The pressure at which CsSnI3 (cubic perovskite) reaches a set density

This section looks for the pressure that gives CsSnI3 (cubic perovskite) a density of 4.43 g/cm³, within 0.03 g/cm³. All runs use r2SCAN in the unnamed plane-wave code. Calculations are available only at -2, -1, 0, 0.3, 0.7, 1.5, 3, 5, 7.5 and 10 GPa.

A first calculation at 0 GPa yields 4.36 g/cm³. A result that is too low calls for a change of setting. The change is chosen because pressure raises the density. 0.3 GPa is taken next. It yields 4.43 g/cm³. At 0.3 GPa the value of 4.43 g/cm³ lies close enough to 4.43 g/cm³. The search stops after two runs.